We searched 14 crystals of three elements for one with a band gap of 2.12 eV, to within 0.09 eV. Candidates were calculated one after the other with revPBE+D3(BJ) in CP2K. All structures were taken from an earlier relaxation with PBEsol. We list below the mean atomic mass of all candidates, which is known beforehand.

```
candidate,mean atomic mass (u)
NaBiS2 (R-3m),74
SrPI (I4mm),82
Li4HN (I4_1/a),7
GaAlAs2 (R3m),62
Al2B3P5 (Cm),24
CaHgAs (P-62m),105
LiInSn (P6_3/mmc),80
AlGa2N3 (Cm),35
CuAgS (Cmcm),68
GaInSb2 (R-3m),107
Ga4Sb3As (P-43m),90
Li2SnN2 (P-3m1),32
ZnGeN2 (Pna2_1),42
Na3SbSe4 (I-43m),63
```

Earlier results for crystals of three elements show that those with a higher mean atomic mass mostly have a smaller band gap. We use this to guide the choice of candidates. Starting with Ga4Sb3As, we obtain a band gap of 0.00 eV. This is too low, so the next candidate should have a lower mean atomic mass. We chose Al2B3P5, with a mean atomic mass of 24 u, which gives 0.62 eV. The value lies below the target. A crystal with a lower mean atomic mass is therefore next: Li4HN, whose mean atomic mass is 7 u. It gives 2.20 eV. This crystal satisfies the target of 2.12 eV, which ends the search.